The question is which pressure gives GaInO3 (P6_3/mmc) a minimum direct gap of 3.65 eV, with a tolerance of 0.01 eV. Runs with HSE06@PBE in GPAW settle it. All structures enter these calculations after a prior relaxation with PBEsol. Our calculations admit no settings other than 0, 1.5, 3 and 6 GPa.

The first run, at 0 GPa, gives 3.37 eV.

With the first run at the outermost setting and its value too low, all remaining settings lie on a single side. The calculation therefore continues with 1.5 GPa, which yields 3.45 eV.

The last two runs, joined by a straight line, point to roughly 5.2 GPa. We choose 6 GPa, the nearest available setting, and find 3.65 eV.

The value falls within the tolerance, which concludes the search.

The table that follows records each of these runs, arranged in the order in which they took place.

| pressure (GPa) | minimum direct gap (eV) |
|---|---|
| 0 | 3.37 |
| 1.5 | 3.45 |
| 6 | 3.65 |